Which biaxial strain in the (0001) plane gives YNb3C3 (P-6m2) a density of states near the Fermi level of 0.997 states/eV per atom, within 0.030 states/eV per atom? We answer this with PBE calculations in VASP. We treat the settings as a discrete list: -3, -1.5, 0, +1.5 and +3 %. A run at any value outside this list is not possible.

We start with 0 % and obtain 0.747 states/eV per atom. We fall short of the target, but one point does not tell us which way to move. A second run at +3 % gives 1.097 states/eV per atom.

A linear estimate from the last two runs points to about +2.1 %. We run at +1.5 %, the closest setting we have, and get 1.013 states/eV per atom. This result meets the target within the tolerance, and the search ends.